We look among 8 crystals that contain tungsten for one with a Young's modulus of 365.82 GPa, to within 10.00 GPa. Each candidate is calculated separately with r2SCAN in GPAW. Previous calculations provide the formation energy for every candidate:

| candidate | structure | formation energy (eV/atom) |
|---|---|---|
| WSi2 | I4/mmm | -0.30 |
| Rh7W | Fm-3m | -0.10 |
| AlW | Cmmm | -0.01 |
| WMo | Cmmm | 0.00 |
| WMo | CsCl type | -0.01 |
| WSe3 | ReO3 type | 0.21 |
| NbAl6W | Cmmm | -0.31 |
| Cu7W | Fm-3m | 0.36 |

Earlier results for crystals that contain tungsten show that those with a higher formation energy mostly have a lower Young's modulus. We use this to guide the choice of the next candidate. Run 1: Cu7W, giving 153.24 GPa. Too low. We move to a crystal with a lower formation energy, namely WMo (CsCl type) (-0.01 eV/atom), which gives 368.27 GPa. This crystal meets the target of 365.82 GPa within the tolerance, so it is the one we were looking for, found after two runs.